**Finding the strain along [110] under uniaxial stress that gives ZrO2 (P4_2/nmc) a wanted uniaxial stress**

The aim is to find the strain along [110] under uniaxial stress at which ZrO2 (P4_2/nmc) has a uniaxial stress of -3.83 GPa, to within 0.80 GPa. Runs are made with PBEsol in VASP. Only the following settings can be run: -2, -1, +1 and +2 %.

Run 1 is at -2 %. It gives -8.65 GPa.

Current value: too low. Because more stretching needs more tensile stress, the search moves toward -1 %. Result: -4.30 GPa.

Since this lies within the tolerance, the setting is accepted and the search ends.